# Search for a target formation energy among crystals of space group C2

The target was a formation energy of -0.329 eV/atom, within 0.040 eV/atom, and the candidates were 10 crystals of space group C2. I calculated them one at a time with MACE-MPA-0 in MACE 0.3.16. I started from the volume per atom values that earlier calculations had produced for the candidates:

| candidate | volume per atom (Å³) |
|---|---|
| LuTaO4 | 12.76 |
| Al2In3Sb5 | 33.37 |
| Zn2Cu4GeSnSe8 | 23.29 |
| ZrNbSi2Ge2 | 16.34 |
| Ti7CrCN3 | 12.57 |
| LiSbTe2 | 28.88 |
| K2FeCoSe4 | 26.86 |
| GeC2O6 | 9.61 |
| SnSeS | 31.11 |
| In4B2Sb3As3 | 26.02 |

For crystals of space group C2, a larger volume per atom had mostly gone with a higher formation energy in earlier results. I chose candidates with that in mind. My first pick was K2FeCoSe4, with a result of -0.626 eV/atom. Since the value was too low, I went for LiSbTe2, with a larger volume per atom of 28.88 Å³. It came out at -0.436 eV/atom. Joining the last two results with a straight line gave about 30.02 Å³ for the volume per atom needed. I picked SnSeS (31.11 Å³), the nearest one left, and got -0.320 eV/atom. Since that was close enough to -0.329 eV/atom, this crystal was the one sought.